Determination of the biaxial strain in the (111) plane that yields a prescribed volume per atom in Cu3Pt (Cu3Au type)

A sequence of runs with MEAM in LAMMPS is carried out to identify the biaxial strain in the (111) plane at which the volume per atom of Cu3Pt (Cu3Au type) equals 12.83 Å³ within 0.02 Å³. The settings considered here are restricted to -0.75, 0, +0.75 and +1.5 %.

An initial run is made at 0 % and results in 12.72 Å³. It is known that stretching a crystal usually gives it more volume. With the current value too low, the calculation was therefore repeated at +0.75 %, which yielded 12.82 Å³. With this value, the target of 12.83 Å³ is met within the tolerance, so the search was ended after two runs.